The question considered here is which strain along [100] under uniaxial stress brings the volume per atom of AlIn3N4 (Pm) to 14.054 Å³, to within 0.010 Å³. It is answered by calculations in UPET with PET-OMAD-S. Runs were possible at -2, -1, 0, +1 and +2 % only, and the discussion below is confined to these settings.

A first run is made at 0 %, yielding 14.118 Å³. At -2 %, the calculation gives 13.987 Å³. This setting was selected because the preceding value was too high and because stretching a crystal usually gives it more volume. Drawing a straight line through the two most recent results, the target would be met at approximately -1.0 %. The calculation is therefore made at -1 %, the nearest available setting, and gives 14.050 Å³. With this result, the target of 14.054 Å³ is met within the tolerance, and the search concludes after three runs.